The question was which of 8 crystals that contain silicon would give a quasiparticle mass enhancement of 1.469, with a tolerance of 0.080. Candidates were calculated one after the other with PBEsol+DMFT in w2dynamics. The geometries came from an earlier relaxation with PBEsol. The DMFT results are for the paramagnetic state at 600 K. The table below gives the maximum lasting d-shell moment for each candidate, taken from calculations made earlier.

| candidate | structure | max. lasting moment of a d shell (μB) |
|---|---|---|
| Mn3Si | P6_3/mmc | 1.16 |
| HfMoSi2C4 | P3m1 | 0.11 |
| Fe6SiGe2 | P-62m | 1.70 |
| CaCo2Si2 | I4/mmm | 0.08 |
| V2SiGe | Pmc2_1 | 0.61 |
| Li2CdCo6Si3 | Cmmm | 0.16 |
| Fe6Si2B | P-62m | 1.42 |
| WMoSi2C4 | P3m1 | 0.16 |

Earlier results for crystals that contain silicon showed that those with a larger maximum lasting d-shell moment mostly had a larger quasiparticle mass enhancement, and this guided the choice of candidates. First, HfMoSi2C4 was calculated, giving a quasiparticle mass enhancement of 1.060. Since the value was too low, the next candidate had a larger maximum lasting d-shell moment. This was V2SiGe, with a maximum lasting d-shell moment of 0.61 μB, and it gave 1.638. Because the last result was too high, Li2CdCo6Si3, with a smaller maximum lasting d-shell moment of 0.16 μB, was calculated next and gave 1.455. With this result close enough to 1.469, the search among the crystals was complete.